Finding a wanted density of states near the Fermi level among crystals of three elements

The task is to find which of 10 crystals of three elements has a density of states near the Fermi level of 0.81 states/eV per atom, within 0.01 states/eV per atom. The density of states near the Fermi level is calculated for one candidate at a time, with HSE12s in the unnamed code. Earlier calculations give the volume per atom of each candidate. The table lists them.

| candidate | structure | volume per atom (Å³) |
|---|---|---|
| SrRhAs | P6_3/mmc | 23.004 |
| SrGa3Pt | I4mm | 20.660 |
| Cu4PdSn | C2 | 14.171 |
| Ta3WSi2 | Fmm2 | 15.518 |
| NbMo2Si6 | C222 | 13.485 |
| TaNbGe | I4/mmm | 17.148 |
| Al3NiAg2 | P4/mmm | 14.893 |
| Al4GaIr5 | P4/mmm | 13.284 |
| TiTaMo4 | Cmmm | 15.785 |
| TiNbSi4 | F222 | 14.096 |

The candidates are crystals of three elements. For such crystals of three elements, earlier results link a larger volume per atom with a higher density of states near the Fermi level in most cases. The choice relies on this link. Ta3WSi2 is calculated first. Its density of states near the Fermi level is 0.53 states/eV per atom. The value falls short. A larger volume per atom should help. SrGa3Pt has 20.660 Å³ and gives 0.34 states/eV per atom. Against the rule of thumb, SrGa3Pt moved the value away from the target. The volume per atom does not settle everything. The search carries on. Since we are below the target, we look for a larger volume per atom. For SrRhAs it is 23.004 Å³, and the result is 0.81 states/eV per atom. It matches the target of 0.81 states/eV per atom. The search stops after three runs.